The aim is to identify, among 10 crystals that contain zirconium, a crystal whose longitudinal speed of sound is 4.49 km/s within 0.06 km/s. Candidates are calculated sequentially with PBEsol, using the unnamed plane-wave code.

The following table lists the mean atomic mass, already known, for each candidate.

| candidate | structure | mean atomic mass (u) |
|---|---|---|
| ZrN | NiAs type | 52.62 |
| Zr2NbCN2 | I4mm | 52.56 |
| ZrHfTiN3 | I4mm | 59.93 |
| ZrSi2 | Cmcm | 49.13 |
| MgZrAl2O6 | P4/mmm | 26.55 |
| SrCaZr2O6 | Fm-3m | 40.61 |
| ZrHf2TiC2N2 | P4/mmm | 68.51 |
| ZrSn2 | Cmcm | 109.55 |
| Zr2VC3 | P-3m1 | 44.90 |
| ZrHfAlN3 | I4mm | 56.45 |

Within crystals that contain zirconium, earlier results associate a higher mean atomic mass mostly with a lower longitudinal speed of sound, which guides the choice. The search begins with ZrSi2, which gives 7.38 km/s. Since the value exceeds the target, the search moves to a higher mean atomic mass and takes ZrSn2 (109.55 u). Its result is 4.50 km/s. This meets the target within the tolerance, and the crystal sought is thus identified.